Exercise: which of 13 crystals that contain cobalt has a mean nearest-neighbour distance of 2.3541 Å, within 0.0100 Å? The mean nearest-neighbour distance is calculated one candidate at a time with AM05 in VASP 6.6.1. The mean atomic mass is already known for each candidate:

\begin{tabular}{lr}
\hline
candidate & mean atomic mass (u) \\
\hline
TaNbCoRu5 (Pmm2) & 104.8 \\
TiCo3 (Cu3Au type) & 56.2 \\
TiCoGe2 (Pmn2\_1) & 63.0 \\
CoSi2 (Cmce) & 38.4 \\
CoNi2Cu (F-43m) & 60.0 \\
In4CoCu7 (P-3m1) & 80.3 \\
V12FeCoNi2 (Fm-3) & 52.7 \\
MnCoNiPt (Pmmm) & 91.9 \\
Fe3Co2Ni (P4/mmm) & 57.3 \\
CoNiC2 (P4/mmm) & 35.4 \\
Ti3Co3SiGe2 (P-6) & 54.9 \\
Ti3Co3Si2Ge (P-6) & 49.9 \\
CoPd3Si8 (Pm-3m) & 50.2 \\
\hline
\end{tabular}

For crystals that contain cobalt, earlier results indicate that the mean nearest-neighbour distance is mostly larger where the mean atomic mass is higher. The choice of candidates follows this trend. A first calculation, for TaNbCoRu5, yields a mean nearest-neighbour distance of 2.6639 Å. This result is too high. A crystal with a lower mean atomic mass is tried next. That is CoNi2Cu, with a mean atomic mass of 60.0 u. It gives 2.4004 Å. A linear estimate based on the last two runs points to a mean atomic mass of about 52.1 u. V12FeCoNi2, at 52.7 u, is the nearest remaining choice and gives 2.3564 Å. The search therefore ends with this crystal.